**CsPbI3 (P4/mbm): minimum direct gap as a function of biaxial strain in the (001) plane**

For CsPbI3 (P4/mbm), the biaxial strain in the (001) plane was sought at which the minimum direct gap equalled 1.24 eV to within 0.02 eV. The minimum direct gap was calculated with PBE using GPAW 26.7.0. Before these calculations, the structures were relaxed with PBEsol. Runs were possible only at the following settings: -4.5, -3, -1.5 and 0 %.

A first calculation was carried out at -4.5 % and gave 0.93 eV.

Because the opening run sat at an extreme of the range and its result fell short of the target, the search continued from the one side left open. Setting -1.5 % was tried next and yielded 1.23 eV.

The value was within the tolerance, so the search concluded after two runs.